Which of 13 crystals of space group P3m1 has a mean nearest-neighbour distance of 2.9043 Å, within 0.0300 Å? We calculate the mean nearest-neighbour distance one candidate at a time with PET-OMat-S in UPET.

The mean atomic mass, already known, is listed for each candidate:

```
candidate,mean atomic mass (u)
InAuTe2,141.75
Ge15Pb,81.04
Cd5HgTeSe5,107.09
Mg2CdHg3O6,71.57
B3AsP2,28.22
Ag2AuSn,132.85
LaInS3,69.98
Zr2TiMoN4,47.79
Mn2NiSeS2,51.94
Ta2CrRuN4,71.37
CuAgSnBi,124.78
Ga2InP3,57.86
WMoSiC,79.97
```

The choice is guided by earlier results for crystals of space group P3m1: those with a higher mean atomic mass mostly have a larger mean nearest-neighbour distance.

For Mn2NiSeS2, the first candidate, the mean nearest-neighbour distance is 2.4413 Å.

To raise the result, the next candidate has a higher mean atomic mass: Cd5HgTeSe5 at 107.09 u, yielding 2.7055 Å.

This is too low, so a crystal with a higher mean atomic mass follows: Ag2AuSn (132.85 u), giving 2.9225 Å.

This crystal fulfils the requirement, and the search is complete after three runs.